Using SevenNet with SevenNet-0, runs at several values of the strain along [100] under uniaxial stress are made until the mean nearest-neighbour distance of MnFe2CoNi8 (C2/m) is within 0.0010 Å of 2.4661 Å. Runs are available only at the following settings: -1, 0, +1 and +2 %.

The first calculation is done at 0 % and comes out at 2.4824 Å. Too high so far. To find out which way to move, a second run is done at +1 %, with a result of 2.4736 Å.

Drawing a straight line through the last two results puts the target near +1.9 %. The closest setting on offer is +2 %, and it gives 2.4654 Å. That is within the tolerance, so the search ends here.